At which biaxial strain in the (001) plane does the mean nearest-neighbour distance of Si11Sn (P-4m2) reach 2.378 Å, within 0.001 Å? Calculations with PBEsol in VASP 6.6.1 are used to answer this. Calculations are available at 0, +1, +2 and +3 % and at no other settings.

We begin at +2 %, where the calculation yields 2.398 Å.

It is known that stretching a crystal usually moves its atoms apart. Given a value that is too high, the search turns to 0 %, where the result is 2.378 Å.

That is close enough to the target of 2.378 Å, so no further run is needed.